Suppose we want a crystal with a minimum optical phonon frequency of 65.7 cm⁻¹, give or take 1.0 cm⁻¹, among 12 crystals that contain antimony. We calculate the minimum optical phonon frequency of the candidates one by one with PET-MAD-S 1.6, using UPET 0.3.1. Before starting, it helps to look at the bulk modulus of the candidates, which earlier calculations have already provided.

```
candidate           bulk modulus (GPa)
AlGa2In3Sb6 (Cm)                    45
K2Mg2SbP (P3m1)                     23
InB3Sb4 (Pm)                        74
La4SbAs3 (Pm-3m)                    57
Al2CdSnSb4 (Cm)                     46
K2Sn2SbP (P3m1)                     28
PdPtSbAs (P3m1)                    110
TaSbO5 (Pm)                        194
AlIn2SbAs2 (I-4m2)                  56
Ga3SbN4 (Pm)                       124
Al5Sb2P3 (R3m)                      65
GaIn2Sb3 (P3m1)                     44
```

Our choice was guided by earlier results for crystals that contain antimony, which show that those with a higher bulk modulus mostly also have a higher minimum optical phonon frequency.

1. We start with AlGa2In3Sb6. Its minimum optical phonon frequency is 36.4 cm⁻¹.
2. That is too low. The next candidate should have a higher bulk modulus, so we choose PdPtSbAs, with 110 GPa, and obtain 64.8 cm⁻¹.

This crystal is therefore the one we set out to find, with 65.7 cm⁻¹ as the target, and no further candidates needed checking.